## Finding the biaxial strain in the (0001) plane that gives CrWSe2S2 (P3m1) the wanted density

We look for the biaxial strain in the (0001) plane that gives CrWSe2S2 (P3m1) a density of 6.87 g/cm³, within 0.01 g/cm³, using PET-MAD-S 1.6+D3(BJ) calculations in UPET. Keep in mind that calculations are possible at -3, -2, -1 and 0 % only.

A first calculation at −3 % yields 7.17 g/cm³.

So far the result is too high, and it is known that stretching a crystal usually lowers its density. The search therefore continues with −1 % and obtains 6.97 g/cm³.

Drawing a straight line through the last two results gives an estimate of about 0.0 %. We run at 0 %, the nearest available setting, and get 6.87 g/cm³.

That is close enough to 6.87 g/cm³ to lie within the tolerance, so the search stops after three runs.

In the table that follows, the runs described above are given in the same order as they were run.

```
strain (%)  density (g/cm³)
−3                     7.17
−1                     6.97
0                      6.87
```